We search 10 films that contain selenium for an ionisation energy of 5.4 eV, allowing 0.1 eV. One candidate at a time is calculated with PBEsol in VASP 6.6.1. Previous calculations supply the band gap for all candidates. They are collected in the following table.

```
candidate,crystal structure,film,band gap (eV)
CdSeO4(100),Pmn2_1,9.9 Å,2.123
Cd4Te2SeS(010),Cm,4.4 Å,1.999
Zn3W3Se4O8(001),–,"7 Å, Se at the surface",0.344
Zn2TeSe(110),–,"8 Å, Te at the surface",1.654
ZnCdHgSe3(11-20),P3m1,8.4 Å,1.145
TiSnSe4(110),Imma,10.4 Å,0.455
Sn2SeS(100),Pmn2_1,6.2 Å,0.644
CdSe2O5(001),C2/c,10.4 Å,3.150
Ga2Se3(010),Cc,11.7 Å,1.254
Cd5Te4Se(100),I-4m2,4.5 Å,1.728
```

Earlier results for films that contain selenium show that those with a larger band gap mostly have a higher ionisation energy. This guides the choice of the next candidate. For the first candidate, Zn2TeSe(110), the result is 5.0 eV. Too low, so we move to a larger band gap. For Cd4Te2SeS(010), with 1.999 eV, the result is 5.6 eV. From a straight line through the two latest results, the target lies at a band gap of roughly 1.884 eV. We take Cd5Te4Se(100), with 1.728 eV, and obtain 5.4 eV. Cd5Te4Se(100) reaches the target, at 5.4 eV, after three runs in total.